The aim was to find the biaxial strain in the (001) plane at which the density of LuVO4 (I4_1/amd) reached 6.133 g/cm³, within 0.010 g/cm³. Calculations with PBEsol in the unnamed code were used to answer this. Calculations could be carried out only at 0, +0.8, +1.6 and +2.4 %.

At 0 %, the first run gave 6.351 g/cm³.

At this point the result was too high. It is known that stretching a crystal usually lowers its density. The search therefore moved to +0.8 %, which gave 6.279 g/cm³.

From the last two runs, a linear estimate placed the target near +2.42 %. The nearest available setting, +2.4 %, gave 6.133 g/cm³.

The target was reached at +2.4 %, with 6.133 g/cm³, after three runs.